### Searching crystals of four elements for a chosen Debye temperature

We search 15 crystals of four elements for one with a Debye temperature of 539.83 K, within 20.00 K. One candidate at a time is calculated with SevenNet-0 in SevenNet. From earlier calculations, the volume per atom of every candidate is already known:

```
candidate	volume per atom (Å³)
CaSn2PbO6 (P4/mmm)	13.710
Zn2AlGa3O8 (R-3m)	10.543
ZrAlW2C4 (C2/m)	11.057
SiPbB2O6 (R-3)	10.729
Tl2Ag2AsCl (Pmn2_1)	28.593
TiTaSiC (R3m)	13.421
Y2AlInO6 (R3)	12.484
MgHg2Te2S (Imm2)	32.282
Zr2HfNbO8 (C222)	14.442
TiCoRhRu (Pmmm)	13.492
Sc4ZrHfO10 (Amm2)	13.839
Sc3Al2InN6 (Cm)	10.766
SiGeSn2N4 (Pma2)	13.796
Si4GeSnO12 (C2)	14.315
CoNiCuRu (I-4m2)	11.863
```

To decide which candidate to try, we use what is known about crystals of four elements. Earlier results show that those with a larger volume per atom mostly have a lower Debye temperature.

We start with Sc4ZrHfO10, which gives 496.32 K. Too low. Following the rule of thumb, we pick CoNiCuRu, with a smaller volume per atom of 11.863 Å³. The result is 299.81 K. For CoNiCuRu, the value went the wrong way, contrary to the rule of thumb. This shows that the volume per atom is not the only factor. We continue. To raise the result, we choose a smaller volume per atom. The candidate Zn2AlGa3O8 (10.543 Å³) gives 536.85 K. This matches the target of 539.83 K within the tolerance, so this crystal is the one we are looking for.